## Selection of a crystal by minimum direct gap from crystals of four elements

To identify which of 14 crystals of four elements reaches a minimum direct gap of 4.883 eV, within 0.200 eV, the candidates are calculated in turn with r2SCAN in the unnamed plane-wave code.

Values of the volume per atom, obtained in earlier calculations, are given for each candidate in the following table.

\begin{tabular}{lrr}
\hline
candidate & structure & volume per atom (Å³) \\
\hline
AlGaIn2N4 & Cm & 13.0 \\
ZnAlSbSe & R3m & 26.2 \\
Zn2BeTeSe2 & P3m1 & 22.7 \\
Sc2GaIn2N5 & Cm & 11.5 \\
Mg4ZrHfO8 & C2/m & 11.8 \\
AlCuC2O6 & R-3 & 9.1 \\
Ba2ZrTiO6 & P4mm & 14.0 \\
Lu2GaInO6 & P-6m2 & 12.9 \\
Zr2SiGeO8 & I-4 & 10.2 \\
Be2InCuS4 & I-42m & 17.6 \\
GaIn3Cd2O8 & R-3m & 13.2 \\
MgCd2HgSe4 & I-42m & 28.3 \\
MgCu2SnSe4 & I-42m & 24.0 \\
MgBe3Te2S2 & R3m & 20.6 \\
\hline
\end{tabular}

For crystals of four elements, a larger volume per atom has mostly been found together with a smaller minimum direct gap. The next candidate is chosen on this basis.

1. A minimum direct gap of 1.123 eV is obtained for the first candidate, MgCd2HgSe4.
2. The result falls short of the target, and a candidate with a smaller volume per atom is therefore chosen, namely Zr2SiGeO8 (10.2 Å³). It yields 4.860 eV.

This crystal matches the target of 4.883 eV, and the search is stopped.